The target is a Debye temperature of 343.71 K, within 20.00 K. There are 13 crystals of space group P3m1 to choose from. Candidates are calculated one by one, using PET-OMat-S in UPET.

Each candidate comes with a known mean atomic mass. The values are listed here.

```
candidate	mean atomic mass (u)
CoNi2Cu	60
Zr2WMo3N6	62
Mg2HgTe2S	89
InB2N3	30
Ti2WSiC4	44
MgZnHgTe3	112
Cd5HgSe4S2	95
WMoB	97
Cr2W2P3N	72
Cr4MoAs4C	62
Co5Ni4Ag	64
ZnCdHgS3	79
ZrHfNbN3	67
```

Earlier results for crystals of space group P3m1 show a trend. Those with a higher mean atomic mass mostly have a lower Debye temperature. This guides the choice. The first candidate is Cr2W2P3N. Its Debye temperature comes out at 473.90 K. The value is too high. The next crystal, Mg2HgTe2S, has a higher mean atomic mass: 89 u. It gives 184.31 K. The last two results define a straight line. That line meets the target at a mean atomic mass near 80 u. So ZnCdHgS3 is next, at 79 u. It yields 223.86 K. Consider where the search now stands. Judging by the results and the search rule, the wanted mean atomic mass lies between 72 u and 79 u. Every candidate still untried falls outside this interval. The best result so far is that of ZnCdHgS3. It reached 223.86 K. The search therefore closes without a match.